### On the choice of share of Ge replaced by Sn that gives SiGe3O8 (C2) a desired band gap

This section follows a search for the share of Ge replaced by Sn that gives SiGe3O8 (C2) a band gap of 2.673 eV, within 0.070 eV, the band gap being calculated with PBE in GPAW 26.7.0. Runs are possible at no settings other than 0, 33.3, 66.7 and 100 %, so the question can be answered only to within the spacing of this set.

Starting at 33.3 %, one obtains 2.865 eV. The result exceeds the target. With only one run it is not yet known which way the setting should change, so a second run follows at 0 %, and it yields 3.645 eV. As the result has moved away from the target, the search turns back to 100 %, on the other side, where the result is 2.229 eV. Drawing a straight line through the last two points, one expects the target near 69 %. The run at 66.7 %, the nearest setting to this, yields 2.646 eV. That is close enough to 2.673 eV, so no further run is needed.